Which of 8 crystals with the half-Heusler structure that contain gold has a formation energy of −0.2793 eV/atom, within 0.0200 eV/atom? The formation energy is calculated with MACE-MPA-0 in MACE, one candidate at a time.

Each candidate's volume per atom is known from earlier work of this kind and is shown in the following table.

| candidate | volume per atom (Å³) |
|---|---|
| YAuPb | 26.94 |
| ScAuSn | 23.23 |
| ErAlAu | 23.81 |
| ZnAlAu | 18.71 |
| AuSiAs | 20.16 |
| LuAlAu | 23.15 |
| ScAuGe | 20.55 |
| ScAuSi | 19.52 |

Previous results for crystals with the half-Heusler structure that contain gold reveal that the volume per atom and the formation energy tend to move in opposite directions, those with a larger volume per atom mostly having a lower formation energy. This helps to narrow the search.

1. For ScAuSn, the first crystal examined, the result is −0.7546 eV/atom.
2. The result falls short of the target, and the search turns to a smaller volume per atom. The choice is ScAuSi, at 19.52 Å³, which yields −0.6341 eV/atom.
3. The last result lies below the target, which points to a crystal with a smaller volume per atom. ZnAlAu, at 18.71 Å³, produces −0.2772 eV/atom.

That matches the target of −0.2793 eV/atom, so this crystal is the one being looked for.